### Adjustment of pressure to set the band gap of Si4SnC5 (R3m)

The band gap of Si4SnC5 (R3m) was to be brought to 0.99 eV, within 0.01 eV, by choice of the pressure. The runs used PW91 in VASP 6.6.1. Before these calculations, the structures had been relaxed with PBE. Only the settings 0, 3, 6, 9 and 12 GPa were available for the runs.

The run at 0 GPa came first and gave 1.08 eV. After the first run at an extreme setting gave a value that was too high, the search was limited to settings on one side. The result for 6 GPa was 0.99 eV. The result fell within the tolerance, and no further runs were needed.